Matching a wanted formation energy within crystals of space group R3: a computational search

This search covers 12 crystals of space group R3 and targets a formation energy of -3.444 eV/atom within 0.100 eV/atom. The formation energy is calculated for each candidate in turn, with r2SCAN in the unnamed code. Earlier calculations provide the following volumes per atom for the candidates.

\begin{tabular}{lr}
\hline
candidate & volume per atom (Å³) \\
\hline
Pd3TeO6 & 12.649 \\
In7As6P & 28.074 \\
Ga7As6P & 22.361 \\
Al7As6P & 22.526 \\
ScAl3O6 & 9.208 \\
TiFe2BiO6 & 11.608 \\
Ti3Ag2P6TeO24 & 13.110 \\
ZrHf3WMoN6 & 11.350 \\
Ni4Si3Sn & 12.509 \\
LiTa2AgO6 & 11.546 \\
YSc2InO6 & 12.621 \\
LiAgBi2O6 & 13.688 \\
\hline
\end{tabular}

We are guided by a trend from earlier results for crystals of space group R3: a larger volume per atom mostly comes with a higher formation energy.

Our first calculation, for In7As6P, yields -0.389 eV/atom. The value is above the target. The next candidate should have a smaller volume per atom. Pd3TeO6 has 12.649 Å³, and it gives -0.438 eV/atom. To bring the value down, the search moves to a smaller volume per atom and takes ScAl3O6 (9.208 Å³), which gives -3.396 eV/atom. This is the crystal we were after, which completes the search.